What we set out to find was the share of Pt replaced by Pd that brought the volume per atom of Cs2Pt3S4 (Fmmm) to 27.536 Å³ within 0.040 Å³, using PET-MAD-S 1.6 calculations in UPET 0.3.1. Only the settings 0, 33.3, 66.7 and 100 % are admissible for the calculations.

Our first try was at 100 %, which came out at 26.812 Å³. That first run, at the outermost setting, gave a value that was too low. Nothing lay past it, so we went the other way to 33.3 %, and the result was 27.405 Å³.

We were moving the right way without getting there yet, so we pushed on to 0 % and got 27.561 Å³. That was within the tolerance, so we stopped there.